Which of 10 bismuth-doped crystals has a substitution energy of 4.65 eV, within 0.20 eV? We answer this by calculating candidates one by one with PBEsol in VASP 6.6.1.

We begin from the distance to the site's neighbours of each candidate, known from earlier calculations and shown in the table below.

| candidate | crystal structure | defect | mean distance to neighbours (Å) |
|---|---|---|---|
| ZrTi2N3 | P-3m1 | Bi-doped, cell of 24 atoms | 2.356 |
| Nb4Al2CN | P-3m1 | Bi-doped, cell of 32 atoms | 2.666 |
| Cu2HgSiTe4 | I-42m | Bi-doped, cell of 32 atoms | 2.677 |
| SiGe3Sn2N8 | Pm | Bi-doped, cell of 28 atoms | 2.158 |
| Ti3NbO8 | Pmm2 | Bi-doped, cell of 24 atoms | 2.246 |
| CdHg5Te6 | P1 | Bi-doped, cell of 24 atoms | 3.102 |
| GeSnO4 | P-42_1m | Bi-doped, cell of 24 atoms | 2.166 |
| NbO | Pm-3m | Bi-doped, cell of 24 atoms | 2.296 |
| CaLiSb | P4/nmm | Bi-doped, +1% biaxial strain in the (001) plane, cell of 24 atoms | 3.086 |
| Sn2TeS | R-3m | Bi-doped, cell of 28 atoms | 3.018 |

Earlier results help here. Among bismuth-doped crystals, those whose distance to the site's neighbours is larger mostly have a substitution energy that is lower, and this guides the choice. For Bi-doped Ti3NbO8, the first candidate, the result is 4.91 eV. Since the result is too high, we move to Bi-doped NbO, whose distance to the site's neighbours of 2.296 Å is larger. Its result is 4.53 eV. This is the crystal we wanted, and the search ended after two runs.